# Which of the crystals of two elements meets a set c-axis lattice thermal conductivity at 300 K

Which of 12 crystals of two elements has a c-axis lattice thermal conductivity at 300 K of 117 W/(m K), within 5 W/(m K)? To answer this, PET-MAD-S 1.6 calculations in UPET 0.3.1 were run for one candidate at a time. Earlier calculations had already given the Debye temperature for every candidate. These values are shown in the table.

| candidate | elastic Debye temperature (K) |
|---|---|
| CdSe (wurtzite) | 187.0 |
| ZnTe (wurtzite) | 224.7 |
| ZnS (wurtzite) | 349.7 |
| ZnSe (wurtzite) | 272.6 |
| SiGe (P-6m2) | 422.0 |
| Si5Ge (P3m1) | 520.4 |
| Si3Ge (P-4m2) | 490.2 |
| SiGe (wurtzite) | 421.4 |
| MgSe (wurtzite) | 258.3 |
| MgO (wurtzite) | 577.5 |
| ScN (P6_3/mmc) | 603.7 |
| AlN (wurtzite) | 939.5 |

The search drew on earlier results for crystals of two elements, in which a higher Debye temperature mostly coincided with a higher c-axis lattice thermal conductivity at 300 K.

The search began with ZnTe, which gave 26 W/(m K). The result lay below the target. The next candidate, Si3Ge, had a higher Debye temperature (490.2 K) and gave 72 W/(m K). Below target, so the search moved to a higher Debye temperature: ScN (603.7 K) gave 119 W/(m K). It matched 117 W/(m K) within the tolerance, which identified it as the crystal looked for. The search took three runs.